Selecting one of the films that contain sulfur by its minimum direct gap

This experiment searches 11 films that contain sulfur for a minimum direct gap of 1.83 eV, allowing 0.07 eV either way. Each candidate is calculated separately with PBEsol, using VASP 6.6.1.

Earlier calculations give the mean nearest-neighbour distance for every candidate, as the following table shows.

| candidate | crystal structure | film | mean nearest-neighbour distance (Å) |
|---|---|---|---|
| Mg2Zn2Te3S(010) | Cm | 4.3 Å | 2.4408 |
| Zn2CdSeS2(100) | Imm2 | 3.9 Å | 2.2968 |
| HfSO(001) | P2_13 | 5.7 Å | 2.0920 |
| Hg2SeS(010) | Cm | 8.5 Å | 2.5202 |
| KHgS(001) | C2/m | 14.2 Å | 2.8181 |
| MgZnS2(11-20) | R3m | 3.9 Å | 2.2643 |
| Pb4Te2SeS(010) | C2/m | 8.8 Å | 2.8581 |
| ZrHgS3(11-20) | R-3c | 9.9 Å | 2.4074 |
| Hg5Te4S(100) | Imm2 | 9.1 Å | 2.6626 |
| Zn5TeSeS3(010) | Imm2 | 3.9 Å | 2.3001 |
| Y2SO2(11-20) | P-3m1 | 7.5 Å | 2.2767 |

A guide for the search comes from earlier results for films that contain sulfur. Within this group, a larger mean nearest-neighbour distance mostly goes with a smaller minimum direct gap.

The first run is for ZrHgS3(11-20) and gives 1.03 eV.

The value is too low. We move to a smaller mean nearest-neighbour distance and take Y2SO2(11-20) (2.2767 Å), which gives 2.64 eV.

Assuming a linear relation through the last two results, the target corresponds to a mean nearest-neighbour distance of about 2.3425 Å. The remaining candidate closest to this is Zn5TeSeS3(010), with a mean nearest-neighbour distance of 2.3001 Å, and it yields 1.81 eV.

The deviation is within the tolerance. The crystal sought has therefore been found after three runs.